The following runs, performed with HSE06 in PySCF, seek the biaxial strain in the (0001) plane that brings the band gap of WMoTe2SeS (P3m1) to 0.786 eV, with a tolerance of 0.010 eV. All structures used here were previously relaxed with rev-vdW-DF2. Calculations are available only at the following settings: 0, +0.5, +1 and +1.5 %.

Starting at 0 %, the value obtained is 0.967 eV.
At the extreme setting used first, the value was too high. This leaves only the settings on one side to be tried. The run at +0.5 % gives 0.877 eV.
A straight line through the last two runs reaches the target at about +1.01 %. The nearest available setting is +1 %, which gives 0.791 eV.
The result is within the tolerance, so no further run is needed. In total, three runs were made.